We look for a crystal among 10 films that contain zinc with a minimum direct gap of 1.51 eV. A result within 0.05 eV counts. Each candidate is calculated on its own with PW91 in SIESTA 5.4.2. Below is the mean nearest-neighbour distance of each candidate. These numbers are from earlier calculations.

\begin{tabular}{lrrr}
\hline
candidate & crystal structure & film & mean nearest-neighbour distance (Å) \\
\hline
Mg2Zn2TeSe3(11-20) & – & 8 Å, Te at the surface & 2.5032 \\
Mg2ZnO3(001) & Immm & 13.6 Å & 2.0876 \\
MgZnO2(11-20) & R-3m & 9.0 Å & 2.0607 \\
MgZnTe2(100) & Pmn2\_1 & 4.5 Å & 2.6675 \\
Zn3TeS2(10-10) & – & 10 Å, Te at the surface & 2.3819 \\
ZnS2(001) & Pa-3 & 9.0 Å & 2.2388 \\
MgZnSe2(11-20) & – & 8 Å, Se at the surface & 2.4832 \\
ZnS(10-10) & – & 10 Å, S at the surface & 2.3023 \\
ZnCdTe2(11-20) & R3m & 6.8 Å & 2.7196 \\
ZnO(10-10) & wurtzite & 8.4 Å & 1.9336 \\
\hline
\end{tabular}

The choice was guided by earlier results for films that contain zinc. In that group, those with a larger mean nearest-neighbour distance mostly have a larger minimum direct gap. The first candidate is Mg2Zn2TeSe3(11-20). Its minimum direct gap comes out as 2.20 eV. That value is too high. We move to a smaller mean nearest-neighbour distance and take ZnS2(001), whose mean nearest-neighbour distance is 2.2388 Å. The result is 1.85 eV. The last two results give a linear estimate of about 1.9820 Å for the mean nearest-neighbour distance. Among those left, ZnO(10-10) is nearest, at 1.9336 Å. It gives 1.24 eV. A linear estimate from the last two results gives a mean nearest-neighbour distance of about 2.0687 Å. MgZnO2(11-20) is the closest of the remaining candidates, with 2.0607 Å. It gives 1.12 eV. For MgZnO2(11-20), the result went the wrong way. The rule of thumb does not hold here. The mean nearest-neighbour distance alone does not decide the result. The search goes on. Since the result is too low, we look for a larger mean nearest-neighbour distance. Mg2ZnO3(001) has 2.0876 Å. Its result is 1.48 eV. Mg2ZnO3(001) gives 1.48 eV, which is close enough to 1.51 eV. The search is finished after five runs.